# CdTe (zinc blende): reaching a set lattice parameter a by adjusting share of Cd replaced by Zn

The aim of this search is the share of Cd replaced by Zn that brings the lattice parameter a of CdTe (zinc blende) to 6.48 Å within 0.02 Å. All runs use bond-order in LAMMPS. I can only run calculations at the following settings: 0, 25, 50, 75 and 100 %.

My first calculation was at 100 %. The result is 6.03 Å. First run: extreme setting, value too low. Remaining settings lie on one side. Run at 50 % gives 6.26 Å. From a straight line through the two most recent points, the target should be near 2 %. Running at 0 %, the closest available setting, gives 6.48 Å. This result lies within the tolerance, and I ended the search at this point.